Search over pressure for a set density of ZnAg2SnS4 (I-42m)

The question is which pressure brings the density of ZnAg2SnS4 (I-42m) to 5.047 g/cm³, within 0.020 g/cm³. Calculations with HSE06 in VASP 6.6.1 answer it. The set of possible settings is limited to 0, 1.5, 3, 4.5 and 6 GPa.

The first run, at 0 GPa, gives 4.728 g/cm³. So far the result is too low. Since pressure raises the density, the next setting is 3 GPa. It gave 4.952 g/cm³. The linear estimate from the last two runs is about 4.3 GPa. The closest setting on offer is 4.5 GPa. The result is 5.050 g/cm³. This meets the target of 5.047 g/cm³ within the tolerance. The search stops after three runs.